Calculations in CP2K with PBE are used here. They should find the thickness of a film with (100) faces at which Cs2TiIBrCl4 (I4mm) reaches an electron affinity of 4.80 eV, within 0.01 eV. Before these calculations, the crystal structures had been relaxed with another method, LDA. The choice of settings is fixed. Calculations can be done at 3.7, 7.4, 11.1 and 14.8 Å, and at no other values.

We start at 7.4 Å. The result is 4.74 eV. Too low, then. With one run, the direction is not yet clear. We try 11.1 Å next and get 4.80 eV. Close enough. The target of 4.80 eV is reached, and the search ends after two runs.